The question is at which biaxial strain in the (001) plane the volume per atom of LiBeP (P4/nmm) comes to 13.09 Å³ to within 0.02 Å³. It is answered by calculations with PBEsol in GPAW. Only the settings 0, +0.5, +1 and +1.5 % are available for the calculations.

At 0 % the first result is 12.92 Å³. At this stage the result is too low, and stretching a crystal usually gives it more volume. Setting +1 % is therefore run next. It gives 13.13 Å³. The target therefore lies between the results at 0 % and +1 %, so the next run is at +0.5 %, between the two. It gives 13.03 Å³. At this point the search stops without success. The results for the adjacent settings +0.5 % and +1 % lie on either side of the target of 13.09 Å³, but neither is within the tolerance. Setting +1 % is the closer, with 13.13 Å³. Drawing a straight line between the two results gives about +0.80 % for the target.